# Single layers: looking for a given effective hole mass

Using rev-vdW-DF2 in VASP, we calculate the effective hole mass of candidates from a set of 13 single layers, one at a time, until one lies within 0.08 mₑ of 0.76 mₑ.

From earlier calculations we already know the minimum direct gap of every candidate. The values are collected here:

| candidate | minimum direct gap (eV) |
|---|---|
| MoBr2O2 | 1.17 |
| BAs | 0.78 |
| Ge5Sn3Se4S4 | 0.97 |
| BiSbTeSe2 | 1.20 |
| Sb4Te4SeS | 0.88 |
| In2SbCl | 1.12 |
| Ge5Sn3Se5S3 | 1.00 |
| WS2 | 1.89 |
| W2SeS3 | 1.79 |
| ZrHfSe4 | 0.47 |
| BiBr3 | 3.08 |
| LiSbO2 | 2.73 |
| W2Se3S | 1.64 |

Earlier results for single layers show that those with a larger minimum direct gap mostly have a larger effective hole mass. We use this to guide the choice.

The search begins with Ge5Sn3Se4S4. Its effective hole mass is 0.31 mₑ. The value is below the target, so we go to a larger minimum direct gap. W2Se3S, with 1.64 eV, gives 0.45 mₑ. Too low. We pick WS2, whose minimum direct gap is larger at 1.89 eV, and obtain 0.42 mₑ. The result for WS2 breaks the rule of thumb, a reminder that the minimum direct gap is not the only factor. The search continues. We are below the target. The next crystal, LiSbO2, has a larger minimum direct gap (2.73 eV) and gives 0.73 mₑ. This is the one we were looking for, found after four runs.